# Finding a target mean nearest-neighbour distance among crystals of four elements

We now ask which of 10 crystals of four elements has a mean nearest-neighbour distance of 1.963 Å, within 0.020 Å. The mean nearest-neighbour distance is calculated with SevenNet-l3i5 in SevenNet 0.13.0, one candidate at a time. For every candidate the mean atomic mass is known in advance, as listed below.

| candidate | structure | mean atomic mass (u) |
|---|---|---|
| Sc2Ga2InN5 | R-3m | 41.4 |
| Ta3Co3SiGe2 | P-6 | 99.2 |
| Ti2TaSi4Ge2 | P2 | 59.4 |
| KAs4ClO6 | P6/mmm | 39.2 |
| MnAl4NiRu2 | Cmmm | 53.0 |
| Li2NbSbO6 | R-3 | 32.5 |
| BaSc2ZrO6 | R32 | 41.4 |
| CaLiAlF6 | P-31m | 20.9 |
| Al5GaSb5As | Pm | 74.0 |
| GaInCd2O5 | P6_3/mmc | 54.4 |

Earlier results for crystals of four elements show that those with a higher mean atomic mass mostly have a larger mean nearest-neighbour distance. We use this to guide the choice of candidates.

The calculation for BaSc2ZrO6 comes first and gives 2.085 Å. We are above the target, and a crystal with a lower mean atomic mass comes next: Li2NbSbO6, at 32.5 u. Its result is 2.006 Å. From a linear estimate based on the last two runs, the target should lie at a mean atomic mass near 27.7 u. The closest candidate left is CaLiAlF6, with 20.9 u. Its result is 1.953 Å. This crystal is the one we were looking for, so the search ends here.